Consider 10 crystals of space group P-3m1. Using PBEsol in VASP 6.6.1, we calculate the Debye temperature candidate by candidate until one reaches 484.05 K within 10.00 K.

Before any calculation, the mean atomic mass of all candidates is known. It is listed below.

```
candidate	mean atomic mass (u)
Ca3Tl2Cd	106.90
AlCo2Ge2	58.02
Rb2BaMgP2O8	37.32
PdPtTe2	139.18
CdPb2Se3	127.29
Ce2SnO6	54.99
LiCrS2	30.76
KIrS2	73.86
In3Te2S	105.29
CoCuSn2	89.97
```

For crystals of space group P-3m1, earlier results indicate that mean atomic mass and Debye temperature mostly run against each other. A higher mean atomic mass tends to mean a smaller value of Debye temperature, and we let this steer the search.

The search opens with Rb2BaMgP2O8, whose Debye temperature is 410.50 K. The value lies below the target, so the next candidate should have a lower mean atomic mass. We take LiCrS2, with 30.76 u, and obtain 482.96 K. This is the crystal we were looking for, and it took two runs to find it.